This search looks for the biaxial strain in the (0001) plane that gives TiS2 (CdI2 type) a Fermi velocity of 4.0 ×10⁵ m/s. The tolerance is 0.1 ×10⁵ m/s. Each run uses PBE+D3(BJ) in GPAW 26.7.0. The search is limited to -2.4, -1.2, 0 and +1.2 %. Runs cannot be made at any other setting.

At 0 %, the first calculation gives 3.3 ×10⁵ m/s. Too low so far. To find the direction, the next run is at +1.2 %. The result is 3.1 ×10⁵ m/s. The target lies the other way. The next setting is −1.2 %. It yields 3.6 ×10⁵ m/s. A straight line through the last two runs reaches the target at about −3.1 %. The nearest available setting is −2.4 %. It gives 4.0 ×10⁵ m/s. This is within the tolerance. The search ends.